For MgZnO2 (P3m1), which biaxial strain in the (0001) plane brings the in-plane stress to −3.785 GPa, within 0.300 GPa? We calculate it with rigid-ion Morse, using LAMMPS. Any run has to use one of -2, -1, +1 and +2 %. Settings in between are not available.

The first calculation is at +1 %, and it gives 1.317 GPa.
The value so far is too high. Since more stretching needs more tensile stress, the next setting to try is −2 %, and it gives −3.599 GPa.
That lands within the tolerance around the target −3.785 GPa, and we stop.